We require the share of As replaced by P that brings the bulk modulus of Al2Ga2InAs5 (Cm) to 83.1 GPa (tolerance 0.7 GPa). Runs were made with MACE 0.3.16 at the MACE-MPA-0 level. Calculations can only be run at the following settings: 20, 60, 80 and 100 %.

The first run, at 20 %, gives 70.4 GPa. The first result, taken at the end of the range, falls short of the target. That leaves settings on one side only, and 80 % is tried next, giving 82.7 GPa. That is close enough to the target, and the search stops at this point.